Using GFN1-xTB in tblite, we calculate the mean nearest-neighbour distance of Si5Ge3Sn4 (Cm) at several values of the biaxial strain in the (100) plane until it reaches 2.4787 Å, within 0.0006 Å. Calculations are available only at 0, +1, +2 and +3 %, so the answer has to be chosen from among these settings.

The search opens with a run at 0 %, which gives 2.4689 Å. As the value we have is too low, we use the fact that stretching a crystal usually moves its atoms apart to decide where to go next. This points to +1 %, for which the calculation gives 2.4735 Å.

Drawing a straight line through the last two results, we expect the target near +2.1 %. We therefore run at +2 %, the closest available setting, and obtain 2.4790 Å. That is close enough to the target, and the search is complete after three runs.

The table below lists every run described above, in the order in which it was carried out.

```
strain (%),mean nearest-neighbour distance (Å)
0,2.4689
1,2.4735
2,2.4790
```